**Selecting from crystals of space group P-4m2 by Debye temperature**

Which of 14 crystals of space group P-4m2 has a Debye temperature of 148.8 K, within 10.0 K? We calculate the Debye temperature one candidate at a time with LDA in GPAW 26.7.0.

The table below lists the volume per atom for each candidate, taken from earlier calculations.

```
candidate  volume per atom (Å³)
ZnCdTe2                   29.52
MgZnO2                    11.36
HgCdSe2                   27.50
InBSb2                    24.41
ZnCdO2                    13.15
SiSnC2                    12.59
Si5Sn3                    24.46
InAlSb2                   30.61
ZnCdSe2                   24.10
HgCdTe2                   32.91
GaInSb2                   30.32
Hg2SeS                    26.32
AlInBi2                   33.59
CdZnS2                    20.96
```

Among crystals of space group P-4m2, a larger volume per atom mostly goes with a lower Debye temperature, according to earlier results. This guides our choice of candidates.

1. We start with MgZnO2, which gives 472.9 K.
2. The result exceeds the target. Next comes ZnCdTe2, whose volume per atom is larger at 29.52 Å³, and it yields 196.7 K.
3. A linear estimate from the last two results suggests a volume per atom of roughly 32.67 Å³. The closest remaining candidate is HgCdTe2 (32.91 Å³), which yields 152.9 K.

That matches the target 148.8 K within the tolerance, and the search stops at this crystal after three runs.